Searching crystals of space group P3m1 for a chosen elastic constant C12

This search goes through 13 crystals of space group P3m1 to find an elastic constant C12 of 54.77 GPa, within 4.00 GPa. One candidate is calculated at a time, using PET-OMAD-S+D3(BJ) in UPET.

For each candidate, the volume per atom is already known from previous calculations. The table lists these values.

| candidate | volume per atom (Å³) |
|---|---|
| Mg3Te2S | 28.3 |
| AlIn2P3 | 23.0 |
| Cd3Te2S | 29.8 |
| MgCdPI | 28.8 |
| Bi2TeSe | 29.4 |
| Y2Al3GaN6 | 10.2 |
| AlIn2As3 | 25.6 |
| ZnSiN2 | 10.3 |
| AlGa2Sb3 | 27.7 |
| MgZn5Te3S3 | 23.3 |
| Al3In5P4N4 | 17.8 |
| AlGaIn4As6 | 25.6 |
| AlGa2P3 | 19.7 |

The search relies on a trend seen in earlier results for crystals of space group P3m1. Those with a larger volume per atom mostly have a lower elastic constant C12.

1. First comes Cd3Te2S, with an elastic constant C12 of 38.84 GPa.
2. Too low. The search moves to a smaller volume per atom and takes AlGa2Sb3 (27.7 Å³). Its result is 36.31 GPa.
3. This is against the rule of thumb: AlGa2Sb3 lies further from the target. Other factors besides the volume per atom matter. The search continues. Since the value is too low, MgZn5Te3S3 is chosen next for its smaller volume per atom, 23.3 Å³. It gives 49.32 GPa.
4. A straight line through the last two results reaches the target at a volume per atom near 21.5 Å³. Next is AlIn2P3, closest at 23.0 Å³, which gives 52.54 GPa.

That settles it: this is the crystal that was looked for.